### Search among crystals that contain silicon for a target minimum direct gap

This report covers a search among 16 crystals that contain silicon for a minimum direct gap of 3.1 eV within 0.2 eV. Each candidate is calculated separately with r2SCANh in VASP. Structures used here come from an earlier relaxation with PBEsol. The known mean atomic mass of each candidate is listed below.

```
candidate  structure  mean atomic mass (u)
SiO2        P6_3/mmc                  20.0
Si5Ge          I-4m2                  35.5
SiO2        P4_12_12                  20.0
TiSiO4          Cmcm                  23.3
HfSiC2           R3m                  57.6
TiSi3O8         Cmmm                  21.7
Sc3Si6N11       P4bm                  22.9
SiO2           Fd-3m                  20.0
Si2N2O        Cmc2_1                  20.0
Si2Ge           Imm2                  42.9
HfSi2O6           C2                  36.7
Si5Ge3         P-43m                  44.8
ScTaSi2O8      I-4m2                  34.2
Si3N4          I-43d                  20.0
Si2CO6          C222                  18.2
Si3N4         P6_3/m                  20.0
```

Guiding rule, from earlier results for crystals that contain silicon: the mean atomic mass and the minimum direct gap mostly move in opposite directions, so a higher mean atomic mass points to a smaller minimum direct gap.

Si5Ge is calculated first and gives 1.2 eV.

Below target. The next candidate, Sc3Si6N11, has a lower mean atomic mass of 22.9 u and returns 3.7 eV.

Fitting a straight line to the last two results gives a mean atomic mass near 25.9 u. TiSiO4, with 23.3 u, is closest among those left and returns 3.0 eV.

The value agrees with 3.1 eV within tolerance, which identifies this crystal as the one being searched for.